Which of 11 crystals that contain tellurium has a density of 5.34 g/cm³, within 0.10 g/cm³? The density is calculated with r2SCAN in the unnamed plane-wave code, one candidate at a time.

The mean atomic mass of each candidate is already known:

| candidate | mean atomic mass (u) |
|---|---|
| GeSb2Te4 (I-4m2) | 118.08 |
| BaTe (rock salt) | 132.47 |
| NbTe (Imm2) | 110.25 |
| Ba2CaTeO6 (Fm-3m) | 53.83 |
| MgTe (rock salt) | 75.95 |
| HgTe (NiAs type) | 164.09 |
| Sr2TeO (P4/mmm) | 79.71 |
| Te2S3 (R-3m) | 70.28 |
| PbTe (NiAs type) | 167.40 |
| Ge2Sb2Te5 (P-3m1) | 114.09 |
| MoTe2 (C2/m) | 117.05 |

For crystals that contain tellurium, earlier results link a higher mean atomic mass mostly to a higher density. The search uses this to choose candidates.

For PbTe, the first candidate, the density is 7.85 g/cm³. Too high, hence a lower mean atomic mass. NbTe, at 110.25 u, gives 5.68 g/cm³. Too high. Next is Sr2TeO, whose mean atomic mass is lower at 79.71 u, giving 4.52 g/cm³. Mean atomic mass of the wanted crystal, as inferred from the results and the search rule: between 79.71 u and 110.25 u. No untried candidate lies in this range, so the search stops here. The closest value, 5.68 g/cm³, belongs to NbTe.